A target volume per atom among crystals that contain sulfur

Our target is a volume per atom of 21.4 Å³, within 0.3 Å³, among 8 crystals that contain sulfur. The volume per atom is calculated one crystal at a time with PET-OMAD-S in UPET. The table below gives the mean atomic mass of each candidate, which is known beforehand.

| candidate | mean atomic mass (u) |
|---|---|
| Zn3Cd2S5 (R3m) | 58.1 |
| NaAgS (Cmcm) | 54.3 |
| Cd2SeS (I2_12_12_1) | 84.0 |
| Zn4SeS3 (Pm) | 54.6 |
| ZnCd2HgSe2S2 (Aem2) | 89.1 |
| Ge2SeS3 (R-3m) | 53.4 |
| AlWS4 (Cmmm) | 56.5 |
| Ni3S4 (Fd-3m) | 43.5 |

We can use a trend from earlier results. For crystals that contain sulfur, the volume per atom is mostly larger where the mean atomic mass is higher.

1. We begin with Cd2SeS, which gives 26.4 Å³.
2. Too high, so we move to a lower mean atomic mass and try Zn3Cd2S5 (58.1 u), which gives 21.3 Å³.

This crystal meets the target, and we stop after two runs.